The minimum direct gap of CdTe (wurtzite) as a function of the biaxial strain in the (11-20) plane

At which biaxial strain in the (11-20) plane does the minimum direct gap of CdTe (wurtzite) reach 0.616 eV, within 0.010 eV? We answer this with a series of PBEsol calculations in GPAW. Because the runs could be performed only at -2, -1, 0, +1 and +2 %, the search for the wanted value is restricted to these settings.

The first run, at 0 %, gives 0.715 eV. Since the value is too high and one point gives no direction, we try -2 % next, which yields 0.740 eV.

The direction was wrong, so the next run is placed on the other side, at +1 %, and gives 0.619 eV. That is close enough to the target of 0.616 eV, and the search is complete after three runs.